**A search over crystals that contain fluorine for a set density**

The task is to find, among 12 crystals that contain fluorine, a crystal whose density is 3.393 g/cm³. A deviation of 0.100 g/cm³ is allowed. The calculations use SCAN+rVV10 in VASP, one crystal after another. The mean atomic mass of each candidate is already known. It is listed below.

| candidate | mean atomic mass (u) |
|---|---|
| CaHF (half-Heusler) | 20 |
| CaHF (P-43m) | 20 |
| PbF3 (Fm-3m) | 66 |
| Li2HfF6 (P-31m) | 34 |
| SiF3 (Fm-3m) | 21 |
| CaF2 (fluorite) | 26 |
| CaHF (P4/nmm) | 20 |
| SnF3 (Fm-3m) | 44 |
| HfVF6 (Fm-3m) | 43 |
| CaHF (P4_222) | 20 |
| Li2NbF6 (P-31m) | 25 |
| GeF3 (Fm-3m) | 32 |

For crystals that contain fluorine, earlier results link the two properties: a higher mean atomic mass mostly comes with a higher density. This tells us which candidate to try.

First we calculate CaF2. This gives 3.240 g/cm³. Too low. We move to a higher mean atomic mass and choose GeF3 (32 u). This gives 3.335 g/cm³. This crystal is the one we were looking for.